Below, 12 crystals of two elements are examined one at a time until one has a maximum atomic spin moment within 0.10 μB of 1.80 μB. Each maximum atomic spin moment is calculated with PBEsol in SIESTA.

The table below lists the density of states near the Fermi level of each candidate, taken from earlier calculations.

```
candidate           DOS within 0.2 eV of the Fermi level (states/eV per atom)
NiAg (R-3m)                                                             1.024
CrN (rock salt)                                                         1.220
MnAu (CsCl type)                                                        0.584
Co2Pd (I4/mcm)                                                          1.248
MnAs (zinc blende)                                                      0.793
Co3Mo (P6_3/mmc)                                                        0.880
Fe5Ni3 (C2)                                                             0.787
MnPt (P4/mmm)                                                           0.435
Fe7Ru (Im-3m)                                                           0.948
MnFe2 (CdI2 type)                                                       1.439
NiCl3 (R-3c)                                                            0.844
Fe3As (Pm-3n)                                                           0.653
```

Among crystals of two elements, a higher density of states near the Fermi level has mostly gone with a smaller maximum atomic spin moment in earlier results. We use this to pick the next candidate. The search begins with Fe3As, and the result is 2.33 μB. The value is too high, which points to a higher density of states near the Fermi level. The next choice, MnAs at 0.793 states/eV per atom, yields 3.63 μB. With MnAs the value moved the wrong way, despite its density of states near the Fermi level. Other factors matter too, and the search goes on. Since the result exceeds the target, the next choice is CrN, whose density of states near the Fermi level of 1.220 states/eV per atom is higher. It yields 2.15 μB. From a linear estimate based on the last two results, the target should lie at a density of states near the Fermi level of roughly 1.321 states/eV per atom. We take Co2Pd, whose density of states near the Fermi level of 1.248 states/eV per atom is nearest, and get 1.87 μB. This crystal meets the target of 1.80 μB, and the search stops after four runs.